### Adjusting the biaxial strain in the (0001) plane to set the maximum zone-centre phonon frequency without LO shift of GaN (wurtzite)

For GaN (wurtzite), we searched for the biaxial strain in the (0001) plane yielding a maximum zone-centre phonon frequency without LO shift of 672 cm⁻¹ within 1 cm⁻¹, with each run calculated at the PBEsol level in VASP 6.6.1. Runs can be carried out only at -1.5, -0.75, 0, +0.75 and +1.5 %, with no intermediate settings.

We began at 0 %, which yields 678 cm⁻¹.

The result lies above the target. Because the direction of change is not yet known, a second run at +1.5 % was performed, which gives 666 cm⁻¹.

From a straight line through the last two points, the target should lie at roughly +0.75 %. The run at +0.75 %, the nearest setting available, yields 672 cm⁻¹.

The value is within the tolerance, which ends the search.